A target volume per atom among crystals of space group Cm

The aim is to find which of 11 crystals of space group Cm has a volume per atom of 9.8 Å³, within 0.5 Å³. The volume per atom is calculated for one candidate at a time with PET-OMat-S+D3(BJ) in UPET. Each candidate's mean atomic mass is known in advance and is given in the following table.

| candidate | mean atomic mass (u) |
|---|---|
| AlGa3As2P2 | 56.0 |
| HfTi3O8 | 37.5 |
| ScAl2Ga2InN6 | 36.4 |
| MgCd5SeS5 | 68.8 |
| AlGaIn2N4 | 47.8 |
| Hf2TiSnS8 | 65.0 |
| ScAlN2 | 25.0 |
| MgZn3O4 | 35.6 |
| Al2GaInS6 | 43.1 |
| Mo2TeSe3 | 92.7 |
| GaInTeSe | 97.8 |

Among crystals of space group Cm, a higher mean atomic mass has mostly come with a larger volume per atom in earlier results. The search used this to decide which candidate to try.

Starting with AlGaIn2N4, the calculated volume per atom is 13.3 Å³. Because this is too high, we move to a lower mean atomic mass and calculate MgZn3O4, whose mean atomic mass is 35.6 u. This gives 12.1 Å³. Too high, so a crystal with a lower mean atomic mass is tried: ScAlN2, at 25.0 u, which gives 9.8 Å³. ScAlN2 reaches the target with 9.8 Å³, and the search stops after three runs.